At which biaxial strain in the (100) plane the density of TiSnPb2O6 (Pmm2) reaches 8.16 g/cm³, within 0.02 g/cm³, is determined below by a series of MACE-MPA-0 calculations in MACE. The available runs are restricted to the settings -1.5, -0.75, 0, +0.75 and +1.5 %.

At 0 %, the first run yields 8.19 g/cm³. As the current value is too high and stretching a crystal usually lowers its density, the search moves to +1.5 %. The result there is 8.04 g/cm³. The target lies between the results at 0 % and +1.5 %, so the next run is at +0.75 %, between the two. It gives 8.11 g/cm³. Neither 0 % nor +0.75 %, which are neighbours among the available settings, gives a result within the tolerance, although the target of 8.16 g/cm³ lies between them. The nearest is 0 % with 8.19 g/cm³. Interpolating linearly, the target would be reached at about +0.28 %.